### Finding a target shear modulus among crystals that contain carbon

This section looks for a shear modulus of 162 GPa, within 5 GPa, among 11 crystals that contain carbon. We compute the shear modulus of each candidate separately, with PET-MAD-S 1.6 in UPET.

The volume per atom of each candidate is known from earlier calculations. The values are listed below.

```
candidate	structure	volume per atom (Å³)
ZrTi2VC4	C2/m	10.66
Si4Ge2SnC3	R3m	15.39
GeSiC2	P6_3mc	11.14
VWC	I-4m2	11.72
GePb2C	Pmn2_1	24.76
Hf5NbC6	C2/m	12.23
Zn3Cd3C2S2	Cmm2	17.54
HfTaAlC	P-3m1	15.28
HfTa2C3	Cmcm	11.49
Ge9C	R3m	20.66
Ta6NbC7	R-3m	11.13
```

Earlier work on crystals that contain carbon shows a trend. A larger volume per atom mostly comes with a lower shear modulus. The next candidate is chosen with this in mind.

Ta6NbC7 is calculated first. It gives 137 GPa. This lies below the target. We therefore try ZrTi2VC4, whose volume per atom is smaller, at 10.66 Å³. Its result is 164 GPa. This crystal meets the target of 162 GPa. No more candidates need testing.